The question is this. Which of 10 crystals that contain tellurium has a shear modulus of 68 GPa, within 1 GPa? The shear modulus is calculated for one candidate at a time, with PET-OMAD-S in UPET 0.3.1. The table below gives the volume per atom of each candidate, taken from earlier calculations.

```
candidate	structure	volume per atom (Å³)
Cd4Hg4TeSe4S3	R3m	27.83
Li8TeS3	Pm-3m	16.76
Hf2Sn2TeS7	Cm	23.75
MgZn3Te4	P-43m	29.30
SrSn3Te4	Pm-3m	32.50
Li2Al3AgTe6	P31m	26.10
MgTe	R3m	33.34
CdAg2SnTe3S	Cc	30.33
Mg2Zn2Te3S	Cm	27.83
Zr8Te3SeN8	Imm2	16.00
```

We draw on earlier results for crystals that contain tellurium. In these, a larger volume per atom usually comes with a lower shear modulus. The search is guided accordingly.

1. The first candidate is Li2Al3AgTe6. Its shear modulus comes out as 12 GPa.
2. The result lies below the target. We therefore turn to a crystal with a smaller volume per atom: Zr8Te3SeN8, at 16.00 Å³. Its value is 69 GPa.

This is the crystal we were looking for.